### Films that contain silicon selected by electron affinity

Calculations with HSE06@PBE in GPAW, carried out for one candidate at a time, are used to find which of 12 films that contain silicon has an electron affinity of 2.76 eV within 0.10 eV. The crystal structures were relaxed beforehand with r2SCAN. Values of band gap for the candidates, obtained in earlier calculations, are collected in the table below.

| candidate | crystal structure | film | band gap (eV) |
|---|---|---|---|
| Si5Sn(010) | Imm2 | 11.9 Å, H-capped | 1.2 |
| Li2SiO3(110) | Cmc2_1 | 9.3 Å | 5.8 |
| Rb2SiF6(110) | Fm-3m | 9.2 Å | 8.6 |
| SnSiO4(110) | C222_1 | 10.2 Å | 4.3 |
| Si3Ge(100) | Pmn2_1 | 7.8 Å, H-capped | 2.4 |
| Si3As3N(0001) | P6_3/m | 7.7 Å | 1.1 |
| SiGe2Sn(110) | I-42d | 4.2 Å, H-capped | 2.6 |
| Si2Ge(100) | Imm2 | 7.8 Å, H-capped | 1.9 |
| SiO2(010) | Cc | 4.4 Å | 7.4 |
| Si4GeSn(11-20) | P3m1 | 6.1 Å, H-capped | 2.1 |
| SrGaSiH(11-20) | P3m1 | 8.4 Å | 1.1 |
| GeSiC2(100) | P-4m2 | 11.0 Å, H-capped | 2.8 |

The choice of candidates rests on a trend seen in earlier results for films that contain silicon, where a larger band gap mostly comes with a smaller electron affinity.

For the first candidate, Si4GeSn(11-20), the calculation gives 3.08 eV.

A result above the target calls for a crystal with a larger band gap. The next candidate, GeSiC2(100) (2.8 eV), gives 2.46 eV.

This is too low, so a crystal with a smaller band gap is taken next: Si3Ge(100), whose band gap is 2.4 eV. It gives 2.81 eV.

This crystal thus meets the target of 2.76 eV within the tolerance and ends the search after three runs.